This search uses MS-B86bl in VASP to calculate the formation energy of 9 crystals of space group P6_3mc, one at a time, until one comes to −0.40 eV/atom within 0.05 eV/atom.

The table below shows each candidate's mean nearest-neighbour distance, as found in earlier calculations.

```
candidate,mean nearest-neighbour distance (Å)
ZrNiGe,2.49
YInCO,2.24
HfNiGe,2.48
MgAuAs,2.70
TaNiGe,2.46
YScCO,2.19
NbNiGe,2.47
YAlCO,2.01
YGaCO,2.07
```

For crystals of space group P6_3mc, earlier data suggest the mean nearest-neighbour distance and the formation energy mostly rise together: a larger mean nearest-neighbour distance usually means a higher formation energy. This steers the search. For the first candidate, YAlCO, the calculated formation energy is −1.66 eV/atom. The result is below the target. Moving to a larger mean nearest-neighbour distance, we try HfNiGe (2.48 Å), which gives −0.79 eV/atom. The last two results, taken on a straight line, suggest a mean nearest-neighbour distance of roughly 2.69 Å. Nearest to that among the rest is MgAuAs (2.70 Å), giving −0.40 eV/atom. That is a match, which ends the search after three runs.